**A search over the pressure for a target minimum direct gap of GaAs (zinc blende)**

This search targets a minimum direct gap of 0.50 eV (within 0.01 eV) for GaAs (zinc blende) by varying the pressure. All runs use PBEsol in VASP. For this question I was limited to 0, 0.5, 1, 1.5 and 2 GPa.

I begin at 0 GPa, where I find 0.43 eV. I began at an extreme of the setting range and obtained a value below the target. That left settings on one side only, and I continued with 1 GPa, which yielded 0.53 eV. Following a straight line through the last two runs, the target should lie near 0.70 GPa. The nearest available setting, 0.5 GPa, gives 0.48 eV. Neither 0.5 GPa nor 1 GPa reaches 0.50 eV within the tolerance, although these neighbouring settings enclose it. I therefore report 0.5 GPa, whose result of 0.48 eV is the closest. From a linear interpolation between the two results, the target would be met at about 0.70 GPa.